We ask which of 13 crystals that contain carbon has a minimum direct gap of 1.424 eV, within 0.100 eV, and calculate the minimum direct gap one candidate at a time with PBE in CP2K. Before these calculations, we relax the crystal structures with PBEsol.

We start from the mean atomic mass, which the table gives for each candidate.

| candidate | structure | mean atomic mass (u) |
|---|---|---|
| SiC4 | R-3m | 15.23 |
| SnC2O6 | C222 | 26.53 |
| SiCO4 | P6_3 | 17.35 |
| Sn2CO6 | C222 | 38.38 |
| Sr2Li2TeC | Pmn2_1 | 54.79 |
| HfSi4C5 | P3m1 | 35.09 |
| Rb4PdPtC4 | C2/m | 69.14 |
| SnC5N8 | I-4 | 20.77 |
| K2PdC2 | P-3m1 | 41.73 |
| CO2 | P6_3/mmc | 14.67 |
| SrSe2C2N2 | C2/c | 42.51 |
| ZrSi3C4 | P3m1 | 27.94 |
| Si3C3N8 | Pm | 16.60 |

The search draws on earlier results for crystals that contain carbon, in which the minimum direct gap is mostly smaller where the mean atomic mass is higher. For SiC4, the first candidate, we obtain a minimum direct gap of 2.958 eV. Too high. The next candidate, HfSi4C5, has a higher mean atomic mass (35.09 u) and yields 1.371 eV. With this result the search finds its crystal and stops after two runs.